Using r2SCAN in the unnamed code, I searched for the pressure that gives SiSn (I-4m2) a volume per atom of 21.14 Å³, within 0.08 Å³. Runs were possible only at 0, 1.5, 3 and 6 GPa, so the answer is limited to these settings.

The run at 0 GPa comes first and gives 21.57 Å³.

Because pressure lowers the volume per atom and the current value is too high, the next setting to try is 3 GPa. It gives 20.75 Å³.

A linear estimate gives about 1.6 GPa. The nearest setting to that is 1.5 GPa, where the result is 21.14 Å³.

With this, the search is done. The result is within the tolerance, and it took three runs.